At which pressure does Ru (hcp) have a volume per atom of 13.20 Å³, within 0.01 Å³? We answer this question with PBEsol calculations in CP2K. Our runs are limited to the settings 0, 1.5, 3 and 4.5 GPa.

The first run, at 1.5 GPa, gives 13.32 Å³. So far the result is too high. We know that pressure lowers the volume per atom. This points to 4.5 GPa, which yields 13.21 Å³. The result falls within the tolerance, so no further run is needed.